Goal: find the pressure at which AlBN2 (P-6m2) has a density of 2.282 g/cm³ (±0.008 g/cm³). All runs used PBE+D3(BJ) in ABINIT. Runs are only available at 0, 0.5, 1, 1.5 and 2 GPa.

Starting at 0 GPa: 2.238 g/cm³. Pressure raises the density. With the current value too low, that points to 0.5 GPa, and the run there gives 2.284 g/cm³. That is within the tolerance, so the search stops here.